### Finding the pressure that gives In2O3 (corundum) the wanted band gap

What we want is the pressure at which In2O3 (corundum) has a band gap of 1.08 eV, give or take 0.01 eV. To find it, we run PBEsol calculations in the unnamed plane-wave code. The runs available to us cover -2, -1, 0, 0.3, 5 and 7.5 GPa, and nothing in between.

At 0 GPa, the first calculation comes out at 1.11 eV. The result is too high. To find out which way to go, we need a second point, taken at 5 GPa, and it comes out at 1.28 eV. Drawing a straight line through these two points, the target falls at roughly -0.88 GPa. We go to -1 GPa, the closest setting we can use, and get 1.08 eV. So we are within the tolerance of the target and can stop here.